# Finding the biaxial strain in the (0001) plane that gives Ga2AsP (R3m) a set density

For Ga2AsP (R3m), the biaxial strain in the (0001) plane that gives a density of 4.678 g/cm³, within 0.008 g/cm³, is sought with PET-MAD-S 1.6 calculations in UPET 0.3.1. Runs can be made at 0, +0.75, +1.5 and +2.25 % and at no other settings.

At 0 %, the result is 4.739 g/cm³. So far the result is too high, and stretching a crystal usually lowers its density. The search therefore moves to +0.75 %: 4.683 g/cm³. The result lies within tolerance, and the search is complete after two runs.